Question: which of 12 crystals that contain tin has a band gap of 3.12 eV, within 0.10 eV? The band gap is calculated one candidate at a time with SCAN in GPAW 26.7.0. Structures were relaxed beforehand with PBEsol. Known mean atomic mass of each candidate:

\begin{tabular}{lrr}
\hline
candidate & structure & mean atomic mass (u) \\
\hline
Si5Sn & P3m1 & 43 \\
SnO2 & P3\_121 & 50 \\
Sn2Se3S & C2 & 84 \\
PtSn2 & fluorite & 144 \\
SiSn & R-3m & 73 \\
Li4SnO4 & P-1 & 23 \\
NaSnN & P6\_3mc & 52 \\
TiPtSn & half-Heusler & 121 \\
Ba2TiSnO6 & P4/mmm & 54 \\
SnO2 & P6\_222 & 50 \\
NbCoSn & half-Heusler & 90 \\
CoCu2SnS4 & I-42m & 54 \\
\hline
\end{tabular}

Among crystals that contain tin, a higher mean atomic mass has mostly gone with a smaller band gap in earlier results. The search uses this to pick candidates. The search starts at CoCu2SnS4, which gives a band gap of 0.00 eV. Too low. Li4SnO4, whose mean atomic mass is 23 u, is lower in mean atomic mass and gives 3.09 eV. That is within the tolerance around the target of 3.12 eV, so this crystal is the answer. The search took two runs.